Finding a target band gap among crystals of four elements

The target is a band gap of 0.55 eV, with a tolerance of 0.10 eV, among 12 crystals of four elements. Each candidate is calculated separately with revPBE in GPAW. These runs start from structures that had already been relaxed with PBE. The mean atomic mass is already known for every candidate and is listed below.

```
candidate,mean atomic mass (u)
ZrSi4GeN8 (Pm),27.73
Co2SbAsS2 (P2_1),63.11
Zn2Be2SeS3 (P3m1),40.49
AlInCu2O4 (Pnnm),41.61
Sc2In3BN6 (Cm),44.10
MgZnGe2O6 (Pmc2_1),33.09
NaCrSeS (R3m),46.50
AlGa2InSb4 (Pm),96.04
MgZn6CdS8 (P-42m),49.09
Ga6Sb2AsP3 (C2),69.14
AlInSbP (R3m),73.63
NaLiNb2O6 (R3),31.17
```

Among crystals of four elements, a higher mean atomic mass has mostly gone with a smaller band gap in earlier results, so the next candidate is chosen accordingly.

The search begins with AlInSbP, which gives 0.00 eV. The result is below the target, so I moved to a crystal with a lower mean atomic mass, namely Co2SbAsS2 at 63.11 u. It gives 0.53 eV. The value is acceptably close to 0.55 eV, which makes this crystal the answer.